Screening crystals that contain zinc for a wanted bulk modulus

Out of 9 crystals that contain zinc, we want the one with a bulk modulus of 69.69 GPa within 4.00 GPa. The bulk modulus comes from PET-OMAD-S+D3(BJ) calculations in UPET, done candidate by candidate.

The table below lists the mean nearest-neighbour distance of each candidate, taken from earlier calculations.

| candidate | mean nearest-neighbour distance (Å) |
|---|---|
| Mg3ZnCd4Te8 (I-4m2) | 2.710 |
| Zn2Cd2Te3Se (C2) | 2.542 |
| Zn2Cd2TeS3 (P3m1) | 2.411 |
| ZnHg2Te3 (Imm2) | 2.661 |
| MgZn2SeS2 (I-4m2) | 2.350 |
| Mg5ZnAl4N8 (P1) | 1.948 |
| Zn5Te3Se2 (I-4m2) | 2.501 |
| MgZnSi2S6 (P1) | 2.141 |
| ZnGeN2 (R3m) | 1.863 |

For crystals that contain zinc, earlier results show a bulk modulus that is mostly lower where the mean nearest-neighbour distance is larger. We let this guide which candidate to try.

For Zn2Cd2TeS3, the first candidate, the bulk modulus is 62.01 GPa. Too low. The next candidate is MgZn2SeS2, with a smaller mean nearest-neighbour distance of 2.350 Å, and it gives 69.14 GPa. That meets the target of 69.69 GPa within the tolerance, and the search stops here.